The question was which of 11 crystals that contain barium had a heat capacity at 300 K of 20.9 J/(K·mol of atoms), within 0.2 J/(K·mol of atoms). We calculated the heat capacity at 300 K one candidate at a time, with PBEsol in Quantum ESPRESSO. From earlier calculations we already had the mean nearest-neighbour distance of each candidate, listed below.

```
candidate     structure  mean nearest-neighbour distance (Å)
Ba2TeS           P4/mmm                               3.3399
BaCl2          fluorite                               3.1351
BaCd2As2          P-3m1                               2.8397
BaHg          CsCl type                               3.5448
BaPt2       cubic Laves                               2.9552
BaScGeH           P-6m2                               2.5067
Ba2Hg            I4/mmm                               3.5080
BaSr3S4           Pm-3m                               3.0395
BaSrCd4As4         C2/m                               2.8105
Ba2MgWO6          Fm-3m                               2.1311
Ba2TeSe          P4/mmm                               3.3842
```

For crystals that contain barium, earlier results suggested that when the mean nearest-neighbour distance was larger, the heat capacity at 300 K was mostly higher too. That steered the choice. The first candidate was BaPt2, and its heat capacity at 300 K came out as 25.3 J/(K·mol of atoms). Since the result was above the target, we moved to a smaller mean nearest-neighbour distance and took Ba2MgWO6 (2.1311 Å), which gave 20.3 J/(K·mol of atoms). The value was too low. Next came BaSrCd4As4, a crystal with a larger mean nearest-neighbour distance (2.8105 Å), and it gave 24.7 J/(K·mol of atoms). The value was too high. Next came BaScGeH, a crystal with a smaller mean nearest-neighbour distance (2.5067 Å), and it gave 20.8 J/(K·mol of atoms). So this crystal was the one, and the search ended.